### A target ionisation energy sought within films with (100) faces that contain nitrogen

The question addressed here is which of 9 films with (100) faces that contain nitrogen reaches an ionisation energy of 5.81 eV, with a tolerance of 0.10 eV. It is answered by calculating the ionisation energy with PBE in GPAW 26.7.0, candidate by candidate. Previous calculations give the following values of the mean nearest-neighbour distance for the candidates.

```
candidate     crystal structure    film  mean nearest-neighbour distance (Å)
YScAlN3(100)               C2/m   9.6 Å                                 2.03
ScAlN2(100)                C2/m  19.7 Å                                 2.09
HfNF(100)                Pmn2_1   6.6 Å                                 2.00
SiGeN2O(100)               P2_1  19.3 Å                                 1.71
AlB2N3(100)                Imm2   5.5 Å                                 1.56
Si2GeN4(100)             P2_1/m  13.5 Å                                 1.75
In2AsN(100)              Pmn2_1   7.8 Å                                 2.25
ZnGeN2(100)              Pna2_1  13.8 Å                                 1.89
MgSiN2(100)              Pna2_1  10.6 Å                                 1.79
```

For films with (100) faces that contain nitrogen, previous results show a tendency for the ionisation energy to be lower where the mean nearest-neighbour distance is larger. This is used to guide the search. The first candidate is MgSiN2(100), whose ionisation energy comes out as 4.78 eV. This lies below the target. With its smaller mean nearest-neighbour distance of 1.56 Å, AlB2N3(100) is calculated next and gives 5.74 eV. This crystal therefore meets the target of 5.81 eV within the tolerance and is the one sought.